The search described here concerns the pressure at which the density of KNi2PBr (I4mm) attains 4.611 g/cm³, allowing a deviation of 0.020 g/cm³. It relies on calculations with PBE, run in VASP. The set of permitted settings comprises 0, 1, 2, 3 and 4 GPa and nothing beyond these.

The search begins at 2 GPa, where the result is 4.535 g/cm³.

The result so far is too low. The relation that pressure raises the density determines the side on which the search continues, and the calculation at 4 GPa yields 4.707 g/cm³.

A straight line through the last two runs reaches the target at about 2.9 GPa. The nearest available setting is 3 GPa, which gives 4.623 g/cm³.

This value lies within the tolerance, and the search concludes.